This search looked for the strain along [0001] under uniaxial stress that brought the mean nearest-neighbour distance of Nb8Al2C3N3 (P-3m1) to 2.271 Å, within 0.001 Å, using PBE calculations in Quantum ESPRESSO. The calculations could be set up only at the following settings: 0, +0.75, +1.5 and +2.25 %.

A first run was made at 0 %, giving 2.268 Å. The last value was too low. The next setting, +0.75 %, was taken from the side indicated by the fact that stretching a crystal usually moves its atoms apart, and the run gave 2.271 Å. That value was close enough to 2.271 Å, and the search stopped there, having taken two runs.